# Finding the strain along [100] under uniaxial stress at which B2PN (Amm2) reaches a given mean nearest-neighbour distance

Consider B2PN (Amm2). Calculations with PET-MAD-S 1.6+D3(BJ) in UPET are used to find the strain along [100] under uniaxial stress at which its mean nearest-neighbour distance equals 1.544 Å, to within 0.001 Å. Runs are available only at -4.5, -3, -1.5 and 0 %, and no intermediate settings may be used.

Our first run is made at 0 %, and it gives 1.558 Å. At this stage the value is too high. It is known that stretching a crystal usually moves its atoms apart, and so the setting −1.5 % should bring the value closer to the target. The run gives 1.553 Å.

If the last two results are joined by a straight line, the target falls at about −4.2 %. We calculate at −4.5 %, the available setting nearest to it, and get 1.545 Å. That is close enough to 1.544 Å to meet the tolerance, and the search is therefore finished.